This search looks through 9 crystals that contain oxygen for a band gap of 2.9 eV, within 0.1 eV. I ran rSCAN calculations in GPAW for one candidate after another. Structural relaxation was done separately, with LDA, before these runs. For every candidate, the mean atomic mass was known beforehand. It is listed below.

```
candidate,mean atomic mass (u)
TaVO5 (Pm),45
LaYAl2O6 (R32),38
Al2O3 (R-3c),20
Si3GeO8 (R3m),24
TaSbO5 (Pm),55
TaNbO5 (Pm),51
YTaO4 (P-4m2),56
TaGaO4 (P3_121),52
GaPO4 (P3_121),27
```

For crystals that contain oxygen, earlier results show that a higher mean atomic mass mostly goes with a smaller band gap, and I choose the next candidate on that basis.

Starting candidate: Si3GeO8, result 5.5 eV.

Since the value exceeds the target, I took LaYAl2O6, whose mean atomic mass is higher at 38 u. The result was 5.1 eV.

The result is above the target. Next came TaGaO4, with a higher mean atomic mass of 52 u, which gave 5.3 eV.

The result for TaGaO4 moved away from the target, against the rule of thumb, so mean atomic mass alone does not settle the matter. I continued the search. To bring the value down, I picked YTaO4, with a higher mean atomic mass (56 u), and got 2.8 eV.

This crystal is the one I was looking for.